We sought to identify which of 11 crystals that contain nitrogen has a maximum zone-centre phonon frequency without LO shift of 625.85 cm⁻¹, to within 10.00 cm⁻¹, by calculating the maximum zone-centre phonon frequency without LO shift of one candidate at a time with PET-MAD-S 1.6+D3(BJ) in UPET 0.3.1. Prior calculations have established the mean nearest-neighbour distance of all the candidates, and we summarise them as follows.

\begin{tabular}{lrr}
\hline
candidate & structure & mean nearest-neighbour distance (Å) \\
\hline
YScN2 & C2/m & 2.279 \\
AlGaInN3 & P3m1 & 1.942 \\
AlBN2 & P-4m2 & 1.687 \\
Hf3Si3N8 & P-6 & 1.821 \\
YSc5N6 & C2/m & 2.231 \\
ZnSnN2 & R3m & 2.032 \\
YGa2N3 & P3m1 & 1.983 \\
Sc3Al4InN8 & R-3m & 2.096 \\
TiPbN2 & P3m1 & 2.008 \\
Y2ScInN4 & C2/m & 2.322 \\
B8AsPN6 & Pmm2 & 1.514 \\
\hline
\end{tabular}

Among crystals that contain nitrogen, earlier results show that a larger mean nearest-neighbour distance generally goes with a lower maximum zone-centre phonon frequency without LO shift. This trend guided the choice of candidates. The initial candidate was ZnSnN2, whose maximum zone-centre phonon frequency without LO shift came out at 666.48 cm⁻¹. To lower the value, a candidate with a larger mean nearest-neighbour distance was selected. Sc3Al4InN8, with 2.096 Å, gave 740.72 cm⁻¹. Against expectation, Sc3Al4InN8 took the value further from the target. The mean nearest-neighbour distance therefore does not determine the outcome on its own, and the search proceeded. With the result above the target, the search moved to YSc5N6, whose mean nearest-neighbour distance is larger at 2.231 Å, and obtained 671.54 cm⁻¹. Linear estimation from the two most recent results points to a mean nearest-neighbour distance of about 2.320 Å. Among the remaining crystals, Y2ScInN4, with 2.322 Å, is closest and gave 584.59 cm⁻¹. A straight line through the last two results places the target at a mean nearest-neighbour distance of about 2.279 Å. Of the remaining candidates, YScN2 (2.279 Å) comes closest, and it gave 621.67 cm⁻¹. As the value lies within the tolerance, this is the crystal sought, found after five runs.